Target: a lattice parameter a of 3.833 Å for BN (zinc blende), with a tolerance of 0.040 Å. The setting to vary is the share of B replaced by Al, and the calculations use PW91 in Quantum ESPRESSO 7.5. We can only run the calculations at 0, 25, 75 and 100 %.

We start at 75 % and get 4.220 Å. Too high so far. To learn which way to move, we add a run at 25 %, which gives 3.840 Å. This meets the target of 3.833 Å within the tolerance. The search is complete.